Which of the crystals that contain tin has the wanted density

To find which of 11 crystals that contain tin comes within 0.30 g/cm³ of a density of 13.83 g/cm³, I ran PBEsol in VASP 6.6.1 for one candidate at a time. The candidates and their known mean atomic masses are as follows.

```
candidate	mean atomic mass (u)
Nb6SnPb (Pm-3)	110
Pt2Sn3 (P6_3/mmc)	149
Si4SnC (P2/c)	41
Zn2SnSeS2 (Imm2)	65
Sr2MgSn2O7 (P-42_1m)	46
NiAg2Sn (Pmm2)	98
LuRe6Sn6 (P6/mmm)	154
Ag2HgSnTe4 (Fmm2)	131
YbWSnO6 (P4mm)	64
HfSiGeSnO8 (Pmmm)	44
ZrPtSn (half-Heusler)	135
```

Earlier results for crystals that contain tin point to a rule that holds for most of them: a higher mean atomic mass goes with a higher density. The candidates were picked on that basis.

For HfSiGeSnO8, the first candidate, the result is 6.85 g/cm³.

Too low. I moved to a higher mean atomic mass with ZrPtSn (135 u), which gives 10.57 g/cm³.

Since the value is too low, the next choice is LuRe6Sn6, whose mean atomic mass is higher at 154 u. The result is 13.88 g/cm³.

This is the crystal I was looking for, so the search ends here.